Tuning the transverse strain of Ni2PtIrSi4 (Pm) by strain along [001] under uniaxial stress

Calculations with MACE-MPA-0 in MACE were used to determine at which strain along [001] under uniaxial stress the transverse strain of Ni2PtIrSi4 (Pm) came to -0.16 %, within 0.04 %. Runs were possible at -1, -0.5, +0.5 and +1 % and at no intermediate or further settings.

At -1 %, the first run gave 0.38 %. The result up to this point had been too high. As a crystal that is stretched in one direction usually shrinks across it, +0.5 % lay on the side that should correct this, and it gave -0.18 %. Since this fell within the tolerance, the search stopped after two runs. An interpolation between the runs placed exactly -0.16 % at about +0.446 %.